Search among crystals that contain calcium for a given Young's modulus

A crystal with a Young's modulus of 179.93 GPa (tolerance 5.00 GPa) is sought among 13 crystals that contain calcium. Each candidate is calculated in turn, using MACE-MPA-0 in MACE 0.3.16. The mean nearest-neighbour distance of each candidate, taken from earlier calculations, is listed below.

```
candidate                  mean nearest-neighbour distance (Å)
CaHfAs2 (R-3m)                                            2.79
SrCaO2 (R-3m)                                             2.49
Ca3BiN (Pm-3m)                                            2.66
SrCa3As2H2 (Fmmm)                                         2.57
BaCaPd4As4 (I4/mmm)                                       2.73
CaTiCd4Sb4 (P2/m)                                         2.94
CaZn10Cd (P6/mmm)                                         2.70
CaZnPt3O8 (R3m)                                           2.07
CaMgHfGe2 (Cmmm)                                          2.75
BaCaNb2O6 (Fm-3m)                                         2.22
CaLiNiP2 (I-4m2)                                          2.47
CaTiO3 (cubic perovskite)                                 2.11
CaHfTiPbO6 (Pm)                                           2.03
```

In earlier results for crystals that contain calcium, the Young's modulus is mostly lower where the mean nearest-neighbour distance is larger. This was taken as a guide for the search among crystals that contain calcium. SrCaO2 is calculated first: 151.86 GPa. To raise the value, CaLiNiP2 is calculated (mean nearest-neighbour distance 2.47 Å, smaller): 139.02 GPa. Contrary to expectation, CaLiNiP2 lies further from the target. So the mean nearest-neighbour distance alone does not decide the outcome, and the search goes on. To raise the value, BaCaNb2O6 is calculated (mean nearest-neighbour distance 2.22 Å, smaller): 181.70 GPa. The crystal sought is therefore this one. No further candidates were examined.